This brief searches 11 crystals that contain selenium for an effective hole mass of 0.16 mₑ within 0.02 mₑ. Candidates are calculated one by one with r2SCAN+rVV10 in VASP. All structures were relaxed with r2SCAN before these calculations. For each candidate, the minimum direct gap from earlier calculations is as follows.

| candidate | structure | minimum direct gap (eV) |
|---|---|---|
| ZnCdSe2 | P-4m2 | 1.2 |
| PbSe2O5 | P2_1/c | 3.7 |
| Zn4PbTe4Se | R3m | 1.0 |
| LiInSeS | I2_12_12_1 | 2.4 |
| Zn3Cd2SeS4 | R3m | 1.7 |
| Cd4Te3Se | P3m1 | 0.8 |
| MgPb2SeS2 | I4/mmm | 1.5 |
| ZnCd2HgSe4 | P3m1 | 0.5 |
| ZnGa4CdSe8 | C2 | 1.9 |
| Ca3SeS2 | P-6m2 | 3.0 |
| Ge2SeS | P4/nmm | 0.7 |

Among crystals that contain selenium, a larger minimum direct gap has mostly gone with a larger effective hole mass in earlier results. The choice follows this.

1. Candidate one is MgPb2SeS2: 0.42 mₑ.
2. The last result is too high, so a crystal with a smaller minimum direct gap comes next: Cd4Te3Se, at 0.8 eV. It gives 0.23 mₑ.
3. The straight line through the two latest results meets the target at a minimum direct gap near 0.5 eV. The next candidate, ZnCd2HgSe4 (0.5 eV), returns 0.17 mₑ.

This crystal is the one sought, and the search ends.